Task: set the biaxial strain in the (001) plane so that the minimum direct gap of NbVO5 (Cm) is 1.998 eV, within 0.010 eV. Method: PBEsol. Program: VASP. The choice of setting is limited to -1.5, 0, +1.5 and +3 %.

Start at 0 %. The run gives 1.915 eV. Below the target. One point gives no direction. Second run at +1.5 %: 1.769 eV. A straight line through the last two runs reaches the target at about -0.9 %. The nearest available setting is -1.5 %. It gives 1.994 eV. This is within the tolerance. The search ends.